Minimum optical phonon frequency of LiPd2Ge (Heusler) as a function of strain along [001] under uniaxial stress

At which strain along [001] under uniaxial stress does the minimum optical phonon frequency of LiPd2Ge (Heusler) reach 126.5 cm⁻¹, within 0.5 cm⁻¹? We answer this with PBEsol calculations in the unnamed plane-wave code. The accessible settings are restricted to -3, -2, -1 and 0 %.

The run at 0 % returns 130.1 cm⁻¹. The first run, at an extreme setting, gave a value too high, so only settings on one side remain. -2 % is next and gives 122.9 cm⁻¹. From a straight line through the last two points, the target lies near -1.0 %. The run at -1 %, closest to it, yields 126.3 cm⁻¹. With this result within tolerance, the search for 126.5 cm⁻¹ ends.

Below, each run is listed in the order in which it was made.

```
strain (%)  min. optical phonon at Γ (cm⁻¹)
0                                     130.1
-2                                    122.9
-1                                    126.3
```